This exercise finds the pressure giving TaAlCoRu (P4mm) a Fermi velocity of 3.28 ×10⁵ m/s, within 0.01 ×10⁵ m/s. All runs are PBEsol calculations in the unnamed plane-wave code. Only the settings 0, 2, 4 and 6 GPa are available for runs.

The search begins at 6 GPa, with a result of 3.37 ×10⁵ m/s. The first result, taken at an end of the range, was too high. This leaves only one direction open. Running with 2 GPa gives 3.32 ×10⁵ m/s. Fitting a straight line to the last two results puts the target near -1.2 GPa. The run at 0 GPa, the nearest setting, gives 3.29 ×10⁵ m/s. The result lies within the tolerance, and the target of 3.28 ×10⁵ m/s is met after three runs.